**Which of the crystals that contain nitrogen has the wanted shear modulus**

Which of 14 crystals that contain nitrogen has a shear modulus of 131 GPa, within 4 GPa? The shear modulus is calculated for one candidate at a time. The calculations use MACE-MPA-0 in MACE.

Each candidate's formation energy comes from an earlier calculation. The table gathers these values.

| candidate | structure | formation energy (eV/atom) |
|---|---|---|
| Zr4HfCN4 | R-3m | -1.6143 |
| Al2Ga2PN3 | Amm2 | -0.6501 |
| V3Al2MoN2 | P3m1 | -0.6180 |
| Zr2HfN3 | P2/m | -1.7714 |
| AlGaPN | Pmm2 | -0.5410 |
| Si3N4 | P31c | -1.1625 |
| TaSiN2 | P3m1 | -0.7257 |
| HfNbN | P3m1 | -1.1173 |
| NbVCN | Pmm2 | -0.5795 |
| Ga3B2SbAs3N3 | P31m | -0.0140 |
| Ga5In3N8 | Pm | -0.2972 |
| ZrNbCrN3 | P3m1 | -1.0248 |
| WN | wurtzite | -0.1642 |
| Al2B3P3N2 | Cm | -0.3683 |

For crystals that contain nitrogen, earlier results link two properties. When the formation energy is higher, the shear modulus is mostly lower. The search follows this trend. The first candidate is Zr4HfCN4. Its shear modulus comes out at 148 GPa. The value is too high. The next crystal, Si3N4, has a higher formation energy: -1.1625 eV/atom. It gives 134 GPa. That is close enough to 131 GPa. So this crystal is the answer. It took two runs.